Search of crystals that contain gallium for a crystal of given formation energy

I search 10 crystals that contain gallium for a formation energy of -0.5451 eV/atom ± 0.0600 eV/atom, calculating one candidate after another with LDA in CP2K.

For each candidate, the volume per atom is already known from earlier calculations:

| candidate | structure | volume per atom (Å³) |
|---|---|---|
| Ga3BiAsP | Imm2 | 23.8 |
| Ga2InN3 | P3m1 | 12.5 |
| AlGa4InAs6 | Cm | 23.1 |
| Sc2GaBiO6 | Cm | 11.5 |
| AlGa2B3N6 | P3m1 | 9.7 |
| Sc2AlGaN4 | Cm | 9.9 |
| Ga2InP3 | P3m1 | 21.4 |
| Ga2PN | Amm2 | 17.2 |
| Ga4AsN3 | P3m1 | 13.5 |
| GaInN2 | Cm | 13.1 |

Guide for the choice: in earlier results for crystals that contain gallium, crystals with a larger volume per atom have mostly had a higher formation energy. First, Ga3BiAsP: -0.1757 eV/atom. That is too high, so I turn to a crystal with a smaller volume per atom: Ga2InP3, at 21.4 Å³. It gives -0.3249 eV/atom. Fitting a straight line to the last two results gives a volume per atom of about 17.9 Å³. The nearest candidate left is Ga2PN, at 17.2 Å³, which gives 0.0254 eV/atom. For Ga2PN, the value went the wrong way, which shows that the volume per atom is only part of the picture. As the result exceeds the target, the next candidate should have a smaller volume per atom. Ga4AsN3, with 13.5 Å³, yields -0.4260 eV/atom. A straight line through the last two results puts the target at a volume per atom of about 12.5 Å³. Of those left, Ga2InN3 comes nearest (12.5 Å³), and it gives -0.5370 eV/atom. That puts it within the tolerance of the target, so this is the crystal sought, found after five runs.